### Screening films that contain germanium for a chosen value of band gap

I want to find which of 10 films that contain germanium has a band gap of 1.0 eV, within 0.1 eV. I calculate the band gap one candidate at a time with r2SCAN in VASP. From earlier calculations I already have the mean nearest-neighbour distance for every candidate, listed below.

```
candidate           crystal structure    film  mean nearest-neighbour distance (Å)
Ge6TeSe5(010)                      Cm  11.9 Å                                 2.53
PdIrGe(100)                    P4/nmm   5.8 Å                                 2.45
Ge2N2O(110)                    Cmc2_1  19.7 Å                                 1.78
GeSnN2(010)                      Ima2   7.7 Å                                 1.90
Ge2SiN4(010)                   P2_1/m   7.6 Å                                 1.74
WGe2(100)                      I4/mmm   8.3 Å                                 2.63
SiGeO4(001)                        C2   6.3 Å                                 1.62
W2Si3Ge(010)                     Amm2   9.1 Å                                 2.52
Ge3Sn2Te4Se(11-20)                R3m   4.3 Å                                 2.75
ScAgGe(10-10)                   P-62m   7.9 Å                                 2.68
```

In earlier results for films that contain germanium, the mean nearest-neighbour distance and the band gap mostly move in opposite directions, with a larger mean nearest-neighbour distance usually meaning a smaller band gap. This guides my choice. The first run, on SiGeO4(001), gives 3.6 eV. Too high, so I move to a larger mean nearest-neighbour distance and pick Ge6TeSe5(010) (2.53 Å). The result is 1.0 eV. This is the crystal I was looking for.